# Screening crystals of space group Pm-3m that contain oxygen for a target Debye temperature

The goal is a crystal with a Debye temperature of 296.18 K, within 10.00 K, from a pool of 13 crystals of space group Pm-3m that contain oxygen. Calculations with PET-OMAD-S, run in UPET 0.3.1, check the candidates one by one. We already have the mean atomic mass of each crystal, as listed here.

<table>
<tr><th>candidate</th><th>mean atomic mass (u)</th></tr>
<tr><td>Ca3CdO4</td><td>37</td></tr>
<tr><td>Sr3SnO</td><td>80</td></tr>
<tr><td>Sr4SeO3</td><td>60</td></tr>
<tr><td>CaMg3O4</td><td>22</td></tr>
<tr><td>Sc3GaO</td><td>44</td></tr>
<tr><td>Sr3PbO</td><td>97</td></tr>
<tr><td>Na8Se3O</td><td>36</td></tr>
<tr><td>Ca4S3O</td><td>34</td></tr>
<tr><td>Ba4S3O</td><td>83</td></tr>
<tr><td>Na8SO3</td><td>22</td></tr>
<tr><td>Na8SeO3</td><td>26</td></tr>
<tr><td>CaZn3O4</td><td>38</td></tr>
<tr><td>Ca4SeO3</td><td>36</td></tr>
</table>

Earlier results for crystals of space group Pm-3m that contain oxygen show that those with a higher mean atomic mass mostly have a lower Debye temperature. This guides the choice of the next candidate. For Sc3GaO, the first candidate, the result is 488.38 K. Since the result is too high, the search turns to Sr3SnO, whose mean atomic mass is higher at 80 u. Its result is 295.69 K. That is close enough to the target to end the search, after two runs, with this crystal.